Screening of crystals of two elements for a target maximum lasting d-shell moment

Target: a maximum lasting d-shell moment of 0.142 μB, within 0.010 μB. Candidates: 13 crystals of two elements. Method: PBEsol+DMFT in w2dynamics, one candidate per run. Structures were taken from a prior relaxation with r2SCAN. The calculations assume a paramagnet at 600 K. Values of maximum instantaneous d-shell moment for each candidate, from earlier calculations, are listed below.

```
candidate  structure  max. instantaneous moment of a d shell (μB)
Ti3Ir          Pm-3n                                        1.632
NbB        rock salt                                        1.640
Al8Co         I4/mmm                                        1.393
TaNi3       P6_3/mmc                                        1.035
NiPt          P4/mmm                                        1.065
NbIn            R-3m                                        1.762
NiSn       NiAs type                                        0.970
Pt2Mo           Immm                                        1.788
Al3Ru2         P-3m1                                        1.383
VRh        CsCl type                                        2.159
InPd5            R32                                        0.688
PdPt3         I4/mmm                                        0.788
VGe2          I4/mmm                                        1.903
```

The selection uses a trend from earlier results for crystals of two elements: where the maximum instantaneous d-shell moment is larger, the maximum lasting d-shell moment is mostly larger.

The search starts with NbB, which gives 0.024 μB. Since the value is below the target, NbIn is chosen next for its larger maximum instantaneous d-shell moment of 1.762 μB. It yields 0.147 μB. This crystal is the one sought, and the search ends.